Calculations with PBEsol in Elk were performed for one candidate at a time, in order to identify among 10 crystals of three elements one whose effective electron mass is 0.371 mₑ, within 0.010 mₑ. The geometries were taken from an earlier relaxation with r2SCAN. For each candidate, the minimum direct gap is known from previous calculations and is shown in the table below.

| candidate | structure | minimum direct gap (eV) |
|---|---|---|
| ScPdP | half-Heusler | 1.030 |
| GaBP2 | P-4m2 | 0.677 |
| SrSnO3 | cubic perovskite | 2.115 |
| Al2SbAs | R3m | 0.406 |
| CsCaH3 | cubic perovskite | 2.943 |
| InAlSb2 | P3m1 | 0.304 |
| KAgI2 | P-3m1 | 2.207 |
| KAgCl2 | P-3m1 | 2.572 |
| ZrGeO4 | Cmmm | 1.317 |
| Mg2ZnN2 | P-3m1 | 0.875 |

For crystals of three elements, earlier results indicate that the effective electron mass is mostly larger where the minimum direct gap is larger. This was taken into account when the candidates were chosen.

The search was begun with InAlSb2, for which 0.031 mₑ was obtained. A crystal with a larger minimum direct gap was needed after this low value, and SrSnO3, at 2.115 eV, was calculated, giving 0.195 mₑ. As the value fell short of the target, CsCaH3, whose minimum direct gap is larger at 2.943 eV, was calculated next and gave 0.453 mₑ. Drawing a straight line through the last two results gives a minimum direct gap of about 2.680 eV. Calculation of KAgCl2, the nearest remaining candidate at 2.572 eV, yielded 0.375 mₑ. With this, the sought crystal was found after four runs in total.